# Search among crystals of space group P-3m1 for a specified Young's modulus

Among 10 crystals of space group P-3m1, one is sought whose Young's modulus equals 125.22 GPa to within 10.00 GPa. Calculations with SevenNet-l3i5 in SevenNet 0.13.0 are made for a single candidate at a time. Earlier calculations give the following values of mean nearest-neighbour distance for the candidates.

| candidate | mean nearest-neighbour distance (Å) |
|---|---|
| Nb4BPO2 | 2.303 |
| Hf2TiC3 | 2.263 |
| HfMoN2 | 2.255 |
| Ge2SnTeSe2 | 2.918 |
| ZrMoN2 | 2.256 |
| MnCrAs2 | 2.524 |
| CrMo3N4 | 2.148 |
| TiMoN2 | 2.154 |
| Zr2HfN3 | 2.261 |
| Rb2ZnPtCl6 | 2.705 |

For crystals of space group P-3m1, previous results indicate that the Young's modulus is mostly lower where the mean nearest-neighbour distance is larger, and the search makes use of this. TiMoN2 is taken first, and its Young's modulus is 228.87 GPa. With the value above the target, a candidate with a larger mean nearest-neighbour distance is needed, and Nb4BPO2 (2.303 Å) gives 187.68 GPa. Linear estimate from the last two results: mean nearest-neighbour distance about 2.529 Å. Closest remaining candidate: MnCrAs2, at 2.524 Å. Result: 128.82 GPa. That matches the target of 125.22 GPa to within tolerance, so this crystal is the one sought, found after three runs.